## Matching a wanted minimum direct gap within crystals that contain germanium

The aim is to find, among 10 crystals that contain germanium, one with a minimum direct gap of 0.993 eV to within 0.050 eV. Each candidate is calculated in turn with LDA (VWN) in FLEUR. Before these calculations, all structures were relaxed with a different method, r2SCAN+rVV10. For every candidate, the mean atomic mass is known beforehand and given below.

| candidate | mean atomic mass (u) |
|---|---|
| Ge2Sb2Te5 (P-3m1) | 114.09 |
| CdGeO2 (P4mm) | 54.26 |
| Ge2TeSe (Pmn2_1) | 87.96 |
| Ge2SeS (Pmn2_1) | 64.07 |
| CdGeO2 (P4/nmm) | 54.26 |
| GeO (P4/nmm) | 44.31 |
| Ge2P2Te5 (P-3m1) | 93.91 |
| AlGeTe3 (P-31m) | 96.48 |
| GeBi2Te4 (R-3m) | 143.00 |
| GeSnTeSe (Pm) | 99.48 |

Earlier results for crystals that contain germanium show that those with a higher mean atomic mass mostly have a smaller minimum direct gap. This guides the choice of candidates.

1. Starting with CdGeO2 (P4/nmm), we obtain 1.696 eV.
2. Since the value is above the target, we turn to AlGeTe3, with a higher mean atomic mass of 96.48 u. It returns 1.006 eV.

That meets the target of 0.993 eV within the tolerance. The search ends here, after two runs.